In this example we search among 13 crystals that contain scandium. The goal is a Debye temperature of 326.8 K, within 10.0 K. We run SevenNet-l3i5 calculations in SevenNet, one candidate after another. Each candidate has a known mean atomic mass. The following table lists them.

```json
[
  {"candidate": "ScTaInC", "structure": "P3m1", "mean atomic mass (u)": 88},
  {"candidate": "Sc5Al2As7", "structure": "C2/m", "mean atomic mass (u)": 57},
  {"candidate": "ScAlGaN3", "structure": "Imm2", "mean atomic mass (u)": 31},
  {"candidate": "Ca2Sc2As2C", "structure": "P-6m2", "mean atomic mass (u)": 47},
  {"candidate": "YScGaN3", "structure": "P3m1", "mean atomic mass (u)": 41},
  {"candidate": "ScNbO4", "structure": "P2_1", "mean atomic mass (u)": 34},
  {"candidate": "Sr2ScNbO6", "structure": "P4/mmm", "mean atomic mass (u)": 41},
  {"candidate": "YSc2N3", "structure": "P-3m1", "mean atomic mass (u)": 37},
  {"candidate": "ScGaN2", "structure": "P3m1", "mean atomic mass (u)": 36},
  {"candidate": "LaScTiAlO6", "structure": "R3", "mean atomic mass (u)": 35},
  {"candidate": "Sc2AlInN4", "structure": "Cmmm", "mean atomic mass (u)": 36},
  {"candidate": "Sc3Al2InN6", "structure": "Cm", "mean atomic mass (u)": 32},
  {"candidate": "La2ScO2", "structure": "I4/mmm", "mean atomic mass (u)": 71}
]
```

The mean atomic mass is a good guide here. For crystals that contain scandium, earlier results show that a higher mean atomic mass mostly means a lower Debye temperature. We choose candidates with this in mind.

1. First we calculate ScNbO4. The result is 610.7 K.
2. This result is too high. So we pick a crystal with a higher mean atomic mass. We choose La2ScO2, whose mean atomic mass is 71 u. It gives 224.7 K.
3. A straight line through the last two results puts the target at a mean atomic mass of about 61 u. Of the remaining candidates, Sc5Al2As7 comes nearest (57 u), and it gives 325.8 K.

That is a match. The crystal meets the target of 326.8 K, and the search ends after three runs.